We sought the biaxial strain in the (100) plane at which the density of Li2PdO2 (Immm) reaches 4.330 g/cm³, within 0.010 g/cm³. The density was calculated with RPBE in SIESTA 5.4.2. Only 0, +1, +2 and +3 % are available as settings for the runs.

At +2 %, the result is 4.402 g/cm³. The current result is too high. Because stretching a crystal usually lowers its density, the search moved to +3 %, which gave 4.335 g/cm³. This lies within the tolerance, which ends the search after two runs.